**The pressure that gives Ga (Cmce) a chosen lattice parameter a**

At which pressure does the lattice parameter a of Ga (Cmce) come to 4.280 Å, within 0.020 Å? Calculations with PBEsol in GPAW answer this. Only the settings 0, 5, 10 and 20 GPa are available for this search.

A first run at 0 GPa returns 4.500 Å. So far the result is too high, and pressure usually shortens the lattice parameters. The next run therefore uses 10 GPa and yields 4.290 Å. This lies within the tolerance, so the search stops here.